### Lattice parameter a of InCu2 (P6_3/mmc) as a function of pressure

For InCu2 (P6_3/mmc), the pressure is sought that gives a lattice parameter a of 4.356 Å to within 0.005 Å. Each setting is evaluated with PBEsol in GPAW 26.7.0. Calculations are available only at 0, 2.5, 5 and 7.5 GPa, so the question can be answered only for these settings.

For the first run, at 0 GPa, the value obtained is 4.395 Å.

It is known that pressure usually shortens the lattice parameters. With the current value too high, the search therefore continues at 2.5 GPa, where the result is 4.367 Å.

Although the last step went the right way, it fell short, so the next run is made further on at 5 GPa. It yields 4.341 Å.

The target 4.356 Å falls between the results for 2.5 GPa and 5 GPa, which are adjacent settings. Both miss the tolerance. Closest: 2.5 GPa, at 4.367 Å. A straight line between the two results crosses the target near 3.6 GPa.